# Tuning the lattice parameter a of Ni4Ir5 (I4/mmm) by share of Ir replaced by Fe

Calculations with MACE-MPA-0 in MACE 0.3.16 are used to find the share of Ir replaced by Fe at which the lattice parameter a of Ni4Ir5 (I4/mmm) comes to 7.7378 Å, to within 0.0040 Å. Calculations are available only at 0, 40, 60, 80 and 100 %.

Starting at 100 %, the calculation gives 7.6730 Å. A value that is too low at the very edge of the range leaves only one direction open. Accordingly, 80 % is tried next, with a result of 7.7371 Å. This lies within the tolerance, and no further runs are required.